For ZnO (wurtzite), the aim is a Debye temperature of 348.4 K, within 2.0 K, and the pressure needed for it is sought through calculations with PBEsol in Quantum ESPRESSO. Runs could be performed at 0, 2, 4, 6 and 8 GPa and at no other settings.

The search begins at 0 GPa, which gives 387.3 K. With the first run placed at the extreme end of the range and its result too high, the search could only move in one direction. 4 GPa was therefore tried next, giving 369.6 K.

A straight line through the last two runs reaches the target at about 8.8 GPa. The nearest available setting is 8 GPa, which gives 349.4 K. Since this is within the tolerance of the target value, the search was complete after three runs.

All of the runs just described appear in the table below, arranged in the order they were performed.

```json
[
  {"pressure (GPa)": 0, "elastic Debye temperature (K)": 387.3},
  {"pressure (GPa)": 4, "elastic Debye temperature (K)": 369.6},
  {"pressure (GPa)": 8, "elastic Debye temperature (K)": 349.4}
]
```